The shortest interatomic distance of CdSe (wurtzite) as a function of the biaxial strain in the plane normal to [001]

To find the biaxial strain in the plane normal to [001] that brings the shortest interatomic distance of CdSe (wurtzite) to 2.614 Å within 0.001 Å, a series of LDA calculations was run in the unnamed plane-wave code. Calculations are, however, available only at 0, +0.6, +1.2, +1.8, +2.4 and +3 %, so the answer must be drawn from these settings alone.

The first run, at 0 %, gives 2.600 Å.
Because stretching a crystal usually moves its atoms apart, a value that is too low indicates which side of the range to explore. The next run, at +1.8 %, yields 2.615 Å.
After two runs, the setting +1.8 % yields 2.615 Å, which satisfies the target of 2.614 Å.
Interpolation indicates that exactly 2.614 Å lies at about +1.680 %.